For Zn3CdTeSe3 (Cm) I look for the strain along [010] under uniaxial stress that brings the band gap to 0.18 eV, give or take 0.02 eV, using PW91 in GPAW. Before these calculations I had relaxed all crystal structures with PBEsol. Runs are possible at -3.6, -2.4, -1.2 and 0 % only, so I have to work with those points.

At 0 % the first run gives 0.38 eV. With the first run at an end of the range and its value too high, only settings on one side remain. I tried -2.4 % and got 0.23 eV.

The linear estimate from the last two runs is about -3.2 %. Nearest setting available: -3.6 %. Result: 0.15 eV. Search finished with no setting inside the tolerance. -3.6 % and -2.4 % sit next to each other and their results enclose 0.18 eV. The better of the two is -3.6 %, giving 0.15 eV. A straight line through both results crosses 0.18 eV at about -3.2 %.